Here we have 11 crystals of four elements, and we want the one whose formation energy is −0.708 eV/atom, within 0.020 eV/atom. We'll compute formation energy candidate by candidate with PBE+D3(BJ) in GPAW 26.7.0. From earlier calculations we already know the volume per atom for every candidate. The table lists them.

```
candidate,structure,volume per atom (Å³)
TaW3Se4S4,P3m1,18.919
InSb3Te4Se2,Cm,29.325
CaTiCl2O2,Pmm2,18.353
ZrMoPI,Pmm2,20.480
MgZnAsI,P3m1,28.436
Sb4TeSeO4,C2/m,17.555
WMoSe3S,P3m1,19.120
ZrHfPtSe6,P3m1,22.930
TaMoTe2S2,P3m1,21.117
VMoTe2S2,P3m1,20.028
V2Pt2Se7S,P3m1,19.709
```

For crystals of four elements, a larger volume per atom has mostly gone with a higher formation energy in earlier results, so that's a useful guide here.

First up is VMoTe2S2: −0.631 eV/atom. Since the result is above the target, we pick V2Pt2Se7S with its smaller volume per atom of 19.709 Å³. That gives −0.500 eV/atom. So V2Pt2Se7S took us further from the target, even though volume per atom said otherwise. Volume per atom is only a rough guide, and the search continues. Since the result is above the target, we pick CaTiCl2O2 with its smaller volume per atom of 18.353 Å³. That gives −2.550 eV/atom. A straight line through the last two results puts the target at a volume per atom of about 19.571 Å³. The closest remaining candidate is WMoSe3S, at 19.120 Å³, and it gives −0.701 eV/atom. This one meets the target of −0.708 eV/atom within the tolerance, which makes it the crystal we were after.